This section identifies a crystal among 9 crystals that contain tungsten whose density of states near the Fermi level equals 0.292 states/eV per atom within 0.010 states/eV per atom. Each candidate is calculated in turn with LDA (VWN) in FLEUR MaX-R8.1. The crystal structures come from a prior relaxation with PBEsol. The following table gives the known mean atomic mass of each candidate.

```
candidate          mean atomic mass (u)
TaWO4 (Cmmm)                      71.46
WMo (CsCl type)                  139.90
Sr2CeWS6 (P4/mmm)                 69.16
WGe2 (I4/mmm)                    109.70
TaV2WC4 (C2/m)                    64.34
Fe7W (Im-3m)                      71.84
W3Mo (R-3m)                      161.87
NaWO2 (R-3m)                      59.71
W2Mo (I4/mmm)                    154.54
```

The choice follows a trend from earlier results: among crystals that contain tungsten, a higher mean atomic mass mostly comes with a higher density of states near the Fermi level. The search begins with W3Mo, which yields 0.503 states/eV per atom. To bring the value down, we move to WGe2, which has a lower mean atomic mass (109.70 u). Its result is 0.288 states/eV per atom. This crystal fulfils the criterion, which concludes the search.